This part of the report searches 10 crystals of space group I-4m2 that contain tin for one with a transverse speed of sound of 1.62 km/s, within 0.07 km/s, and the transverse speed of sound of each candidate is calculated in turn with PBEsol in VASP 6.6.1. The table below gives the mean nearest-neighbour distance for each candidate, taken from earlier calculations.

```json
[
  {"candidate": "SiGeSn2O8", "mean nearest-neighbour distance (Å)": 1.762},
  {"candidate": "HfSi2SnO8", "mean nearest-neighbour distance (Å)": 1.713},
  {"candidate": "Si2Sn", "mean nearest-neighbour distance (Å)": 2.487},
  {"candidate": "CuAg2Sn", "mean nearest-neighbour distance (Å)": 2.858},
  {"candidate": "ZrSiGeSnO8", "mean nearest-neighbour distance (Å)": 1.766},
  {"candidate": "SnSiO4", "mean nearest-neighbour distance (Å)": 1.834},
  {"candidate": "Si3Ge5Sn2", "mean nearest-neighbour distance (Å)": 2.462},
  {"candidate": "Ge5Sn", "mean nearest-neighbour distance (Å)": 2.502},
  {"candidate": "ZrSi2SnO8", "mean nearest-neighbour distance (Å)": 1.716},
  {"candidate": "TiSi2SnO8", "mean nearest-neighbour distance (Å)": 1.701}
]
```

Earlier results for crystals of space group I-4m2 that contain tin show that those with a larger mean nearest-neighbour distance mostly have a lower transverse speed of sound, and this trend was used to guide the choice of candidates.

1. The first candidate is ZrSiGeSnO8, whose transverse speed of sound comes out as 4.01 km/s.
2. The result is too high, which points to a larger mean nearest-neighbour distance. The next candidate is therefore CuAg2Sn, with a mean nearest-neighbour distance of 2.858 Å, and it gives 1.57 km/s.

As this falls within the allowed deviation from 1.62 km/s, this crystal is the one that was sought, and the search stopped here.